At which pressure does the shortest interatomic distance of MnSi (P2_13) reach 2.286 Å, within 0.006 Å? r2SCAN calculations in the unnamed plane-wave code answer this. The answer is limited to the computed settings, which are 0, 0.9, 2.1, 4.5, 9, 15 and 22.5 GPa.

The search begins at 0 GPa with a result of 2.319 Å.

So far the value is too high. It is known that pressure usually brings the atoms closer together. Accordingly 2.1 GPa is tried next and yields 2.312 Å.

A straight line through the last two runs reaches the target at about 9.90 GPa. The nearest available setting, 9 GPa, gives 2.290 Å.

This satisfies the tolerance. No more settings are tried.